Search over thickness of a film with (110) faces for a target electron affinity in MgZnTe2 (I-42d)

Calculations with r2SCAN+rVV10 in the unnamed code were run to find the thickness of a film with (110) faces that brings the electron affinity of MgZnTe2 (I-42d) to 3.24 eV, within 0.01 eV. Only the following settings are available for the runs: 6.7, 11.1, 15.5 and 20 Å.

The search begins at 6.7 Å, which gives 3.43 eV. Because the opening run already used the outermost setting and came out too high, the search could move in one direction only. The next run used 11.1 Å, with the result 3.25 eV. With this, the search is complete after two runs.